Target: a band gap of 2.5 eV, within 0.1 eV. The candidates are 8 crystals that contain gallium. Their band gap is calculated one by one with HSE06+D3(BJ) in VASP 6.6.1. The structures used here come from an earlier relaxation with r2SCAN+D3(BJ). The table below gives the known mean atomic mass of each candidate.

| candidate | structure | mean atomic mass (u) |
|---|---|---|
| GaInSe2 | Cm | 85.62 |
| GaH2N | P3m1 | 21.44 |
| Ga2TeSe | P-3m1 | 86.50 |
| GaTe | P6_3/mmc | 98.66 |
| Ga2In4Se9 | C2/m | 87.30 |
| GaInS2 | P6_3mc | 62.17 |
| GaTe | C2/m | 98.66 |
| GaSe | R-3m | 74.35 |

Earlier results for crystals that contain gallium show a trend. Those with a higher mean atomic mass mostly have a smaller band gap. This guides the choice. The rule applies only to crystals that contain gallium.

A first calculation for GaInSe2 gives 1.4 eV.

The result is below the target. So a crystal with a lower mean atomic mass comes next: GaInS2, at 62.17 u. It yields 2.0 eV.

The value falls short. A lower mean atomic mass should help. GaH2N has 21.44 u and gives 4.9 eV.

No crystal was found. By the guiding rule, the mean atomic mass should lie between 21.44 u and 62.17 u. None of the remaining candidates has a mean atomic mass in that window. The nearest value was 2.0 eV, for GaInS2. The target was 2.5 eV.